Which of 11 films with (010) faces gives a minimum direct gap of 4.343 eV? We accept results within 0.070 eV. Calculations use PBEsol in VASP, one candidate at a time.

The table below shows the mean nearest-neighbour distance for each candidate. These values come from earlier calculations.

| candidate | crystal structure | film | mean nearest-neighbour distance (Å) |
|---|---|---|---|
| MgSnO2(010) | P2_1/m | 3.5 Å | 2.00 |
| In4SbAsP2(010) | Cm | 4.3 Å | 2.54 |
| KCSN(010) | Pbcm | 6.6 Å | 1.69 |
| CdBiS2Br(010) | C2/m | 6.0 Å | 2.59 |
| KInI2(010) | – | 12 Å, K at the surface | 3.34 |
| ScAlN2(010) | Pmmn | 4.4 Å | 2.06 |
| Al3InN4(010) | Cm | 8.0 Å | 1.88 |
| MgZnCd2S4(010) | Cm | 4.0 Å | 2.33 |
| NaInI2(010) | – | 12 Å, Na at the surface | 3.17 |
| AlBN2(010) | Pmc2_1 | 10.0 Å | 1.66 |
| BiSb3Te6(010) | Cm | 8.5 Å | 2.84 |

For films with (010) faces, earlier results link mean nearest-neighbour distance and minimum direct gap. As the mean nearest-neighbour distance rises, the minimum direct gap usually falls. The choice follows that link. The first candidate is NaInI2(010). Its minimum direct gap comes out as 1.404 eV. Too low. We move to a smaller mean nearest-neighbour distance and try KCSN(010) (1.69 Å). The result is 4.335 eV. This crystal matches the target within the tolerance. The search is done.